This page records a search among 12 crystals of space group Pm for a shear modulus of 72 GPa, with a tolerance of 2 GPa. Each candidate is calculated in turn with GFN1-xTB in tblite. The volume per atom of each candidate is already known from earlier calculations and is listed below.

\begin{tabular}{lr}
\hline
candidate & volume per atom (Å³) \\
\hline
HfSi5N8 & 12.03 \\
Ga8As3P5 & 23.00 \\
ReW3Se6S2 & 18.23 \\
In8As3P5 & 27.09 \\
Ga5InSbAs2P3 & 24.16 \\
HfTi5C3N3 & 9.81 \\
Ga3BiN4 & 14.39 \\
Al4AsP2N & 19.19 \\
Si5SnN8 & 11.57 \\
In6AsP5 & 26.85 \\
Ga10SbAsP8 & 23.23 \\
Al8As3P5 & 21.42 \\
\hline
\end{tabular}

Previous results for crystals of space group Pm point to a trend: a larger volume per atom mostly comes with a lower shear modulus. The search follows this trend.

The search begins with In8As3P5, giving 21 GPa. This is below the target, so we move to a crystal with a smaller volume per atom, namely Ga3BiN4 (14.39 Å³), which gives 28 GPa. Too low, then, so we look for a smaller volume per atom and pick Si5SnN8 (11.57 Å³). The result is 73 GPa. That makes this the crystal we were after, and the search is complete.